Problem: which of 14 films that contain nitrogen has an ionisation energy of 2.80 eV within 0.10 eV? The ionisation energy is calculated one candidate at a time with r2SCAN in the unnamed code.

Earlier calculations give the following values of mean nearest-neighbour distance for the candidates.

| candidate | crystal structure | film | mean nearest-neighbour distance (Å) |
|---|---|---|---|
| TaZn2N3(100) | Cmc2_1 | 4.9 Å | 1.9168 |
| Sc4AlN5(100) | I4/m | 10.4 Å | 2.0905 |
| YSc2N3(010) | C2/m | 4.9 Å | 2.1992 |
| ZnAlNO(100) | Pca2_1 | 8.2 Å | 1.8133 |
| Al3GaP2N2(11-20) | P3m1 | 7.0 Å | 2.0138 |
| SiGeN2O(100) | P2_1 | 19.1 Å | 1.6827 |
| Sc2AlInN4(11-20) | R-3m | 4.7 Å | 2.0434 |
| Hf2N2O(100) | C2/m | 17.8 Å | 2.0955 |
| Sc4InN5(100) | C2/m | 18.4 Å | 2.1547 |
| Al3InN4(11-20) | P3m1 | 4.8 Å | 1.8595 |
| AlGaAsN(11-20) | P3m1 | 10.8 Å | 2.0090 |
| GaAlN2(11-20) | P3m1 | 9.5 Å | 1.8594 |
| AlGa2N3(100) | Imm2 | 7.9 Å | 1.8635 |
| CdGeN2(010) | Pna2_1 | 3.4 Å | 1.8598 |

The choice is guided by earlier results for films that contain nitrogen, in which a larger mean nearest-neighbour distance was mostly accompanied by a lower ionisation energy. The first run, on Al3InN4(11-20), yields 5.33 eV. Too high. Next: YSc2N3(010), with a larger mean nearest-neighbour distance (2.1992 Å). Result: 2.75 eV. This is the crystal sought. The search is complete after two runs.